### Screening of crystals that contain palladium for a chosen mean nearest-neighbour distance

Among 14 crystals that contain palladium, one with a mean nearest-neighbour distance of 2.740 Å, within 0.020 Å, was sought by calculating candidates in sequence with UPET 0.3.1 and PET-OMAD-S. The candidates and their known mean atomic masses are as follows.

| candidate | mean atomic mass (u) |
|---|---|
| Zn2PdPt (Cmcm) | 108 |
| Al2PdSi2 (P-3m1) | 43 |
| K2PdO2 (Immm) | 43 |
| ZnPd3 (P6_3/mmc) | 96 |
| HgPd3 (P6_3/mmc) | 130 |
| Au3PdSn (P3m1) | 163 |
| PdRh (P4/mmm) | 105 |
| ZrHfPd2Si4 (Pm) | 74 |
| PdSi (CsCl type) | 67 |
| VPd (P4/mmm) | 79 |
| Ba2Hg3Pd7O14 (C2/m) | 71 |
| Pd3Pt (Cu3Au type) | 129 |
| NiPdPtRu (Pmmm) | 115 |
| PdSe2 (Pa-3) | 88 |

Earlier results show a tendency among crystals that contain palladium: a higher mean atomic mass mostly goes with a larger mean nearest-neighbour distance. This served as a guide for the choice.

I began with ZrHfPd2Si4, which gave 2.507 Å. This is too low, so I turned to a crystal with a higher mean atomic mass: NiPdPtRu, whose mean atomic mass is 115 u. It gave 2.660 Å. I estimated the required mean atomic mass at about 136 u with a straight line through the last two points. HgPd3, at 130 u, was the closest match left and gave 2.780 Å. A straight line through the last two results put the target at a mean atomic mass of about 125 u. Of the remaining candidates, Pd3Pt came nearest (129 u) and gave 2.744 Å. That places the crystal within the tolerance, and the search among the candidates ended there.